The objective is a volume per atom of 11.6 Å³ for NaCNO (R3m), to within 0.1 Å³, by adjusting the pressure. Each run is a PBEsol calculation in VASP. Calculations are available only at the following settings: 0, 2, 4 and 8 GPa.

An initial run is made at 0 GPa and gives 14.2 Å³. At this stage the result is too high. It is known that pressure lowers the volume per atom. The search therefore moves to 4 GPa, where the value is 12.6 Å³. Drawing a straight line through the two most recent results gives an estimate of about 6.5 GPa. At 8 GPa, the nearest setting available, the value is 11.6 Å³. The result is close enough to the target, and the search stops after three runs.